Goal: the pressure at which the longitudinal speed of sound of TiAl3 (I4/mmm) reaches 8.52 km/s, within 0.02 km/s. Calculations use PBEsol in VASP 6.6.1. Calculations can be done for 0, 1.5, 3 and 6 GPa and for no other settings.

Starting point: 0 GPa. Result: 8.26 km/s. An extreme setting was used for the first run. The value it gave was too low. The search can only move one way from there. 1.5 GPa came next. It gave 8.39 km/s. Drawing a straight line through the two latest runs points to about 3.0 GPa. So the next run is at 3 GPa, which gives 8.51 km/s. The target was 8.52 km/s. This result is within the tolerance. No further runs are needed.